The goal is the pressure that brings the volume per atom of NaCl (rock salt) to 19.49 Å³, with a tolerance of 0.20 Å³. The runs use PBEsol in GPAW. Only the settings 0, 2, 4, 6 and 8 GPa are available for runs.

A first run at 0 GPa returns 21.82 Å³.

The current result is too high, and pressure lowers the volume per atom. The next run therefore uses 4 GPa and yields 19.48 Å³.

The result matches the target of 19.49 Å³ within the tolerance, and the search stops after two runs.

Interpolated between the runs, exactly 19.49 Å³ lies at roughly 3.98 GPa.